Calculations with LDA in SIESTA are used to determine the biaxial strain in the (100) plane at which the strain normal to the plane of TaMoS4 (Cm) equals -0.66 %, within 0.06 %. Runs can be performed at -1.5, -0.75, +0.75 and +1.5 %, and at no other setting.

The search starts at -0.75 %, with a result of 0.33 %. It is known that a crystal that is stretched in a plane usually gets thinner across it. As the value was too high, the search moved to +0.75 %, and the result was -0.30 %.

The linear estimate from the last two runs is about +1.61 %. The run is made at +1.5 %, the nearest available setting, and gives -0.62 %. The result agrees with the target of -0.66 % within the tolerance, so no further runs were made.

The table below lists all runs described above, in the order in which they were made.

```
strain (%),normal strain (%)
-0.75,0.33
0.75,-0.30
1.5,-0.62
```